The biaxial strain in its plane is sought at which HfSe2 (single layer) has a band gap of 1.45 eV within 0.03 eV. Each run is an HSE06 calculation in VASP. Structures had been relaxed with PBEsol before these calculations. Settings other than 0, +1, +2 and +4 % are not available.

The search begins at +4 %, giving 1.73 eV.

The first run used an extreme setting and gave a value that is too high, which leaves settings on one side only. The next is +2 %, giving 1.47 eV. This meets the target within the tolerance, and no further runs are needed.